Which biaxial strain in the (001) plane brings the band gap of ZrTiO4 (I-4m2) to 2.610 eV, within 0.020 eV? r2SCAN calculations in VASP 6.6.1 give the answer. Before these calculations, the crystal structures had been relaxed with PBEsol. The only available settings are -3, -2, -1 and 0 %.

The first run, at -2 %, gives 2.833 eV. Too high. One run gives no direction, so the second is at 0 %, giving 2.623 eV. That meets the target: at 0 %, the result is 2.623 eV, after two runs.